Among 12 point defects in crystals that contain zinc, one with a maximum gap near the Fermi level of 1.458 eV is wanted. Results within 0.090 eV count as a match. The maximum gap near the Fermi level comes from r2SCAN+D3(BJ)-ATM calculations in the unnamed code, done for one candidate after another.

Earlier calculations provide the distance to the site's neighbours of all candidates. These values are listed below.

```
candidate,crystal structure,defect,mean distance to neighbours (Å)
MgZn2O3,Pmm2,12.5% Ag,2.2021
MgZnO2,Pmc2_1,"Ag-doped, cell of 32 atoms",2.2024
ZnSnP2,I-42d,10% Te,2.8026
ZnSiO3,R-3,25% Sn,2.0173
Mg2ZnCdO4,P4/mmm,"Cl-doped, cell of 32 atoms",2.4367
ZnCdSe2,P3m1,"S-doped, cell of 36 atoms",2.4376
ZnGa2O4,spinel,"Cd-doped, cell of 56 atoms",2.1081
ScZnInO4,R3m,"Al-doped, cell of 28 atoms",2.0145
TiZnO3,R-3,"Ag-doped, cell of 40 atoms",2.2295
ZnO,R3m,6.25% N,1.9275
ZnWO4,P2/c,"Mo-doped, cell of 24 atoms",1.9458
ZnS,zinc blende,"Pt-doped, cell of 32 atoms",2.3757
```

Earlier results for point defects in crystals that contain zinc show a trend. Those with a larger distance to the site's neighbours mostly have a smaller maximum gap near the Fermi level. We use this to guide the choice.

I started with S-doped ZnCdSe2. The calculation gives 1.259 eV. The last result is below the target. So I looked for a smaller distance to the site's neighbours. Pt-doped ZnS has a distance to the site's neighbours of 2.3757 Å and gives 1.446 eV. This crystal meets the target. No further candidates need to be checked.